## Picking out one of the crystals that contain germanium by its net spin moment per atom

We are looking for a crystal among 11 crystals that contain germanium whose net spin moment per atom is 0.121 μB to within 0.020 μB. The net spin moment per atom is calculated for one candidate after another, using PBEsol in CP2K 2026.2.

The table below lists the mean nearest-neighbour distance for each candidate, taken from earlier calculations.

| candidate | mean nearest-neighbour distance (Å) |
|---|---|
| MnPtSiGe (P2_1) | 2.40 |
| CoNi3GePb (P3m1) | 2.41 |
| Na3Cr3GeO8 (P2/m) | 2.04 |
| Co3RuSi3Ge (R3) | 2.33 |
| MnGe3S4 (Pmmm) | 2.63 |
| Ta4Co7Ge6 (Im-3m) | 2.47 |
| MnAg2GeTe4 (I-42m) | 2.84 |
| CoRu3Si2Ge2 (Pm) | 2.41 |
| Co5Si3Ge2 (P2/m) | 2.39 |
| LaCrGe3 (P6_3/mmc) | 2.62 |
| VGe3 (Pm-3n) | 2.62 |

Our choice was guided by earlier results for crystals that contain germanium, which show that those with a larger mean nearest-neighbour distance mostly also have a larger net spin moment per atom.

First we calculate LaCrGe3, which gives 0.264 μB. That lies above the target, so we move to Ta4Co7Ge6, which has a smaller mean nearest-neighbour distance of 2.47 Å. The calculation gives 0.272 μB. The result for Ta4Co7Ge6 moved away from the target, against the rule of thumb. So the mean nearest-neighbour distance is not all that counts, and we continue the search. Since we are above the target, we look for a smaller mean nearest-neighbour distance. For Co3RuSi3Ge it is 2.33 Å, and the result is 0.122 μB. This crystal is therefore the one we set out to find, with 0.121 μB as the target, and no further candidates needed checking.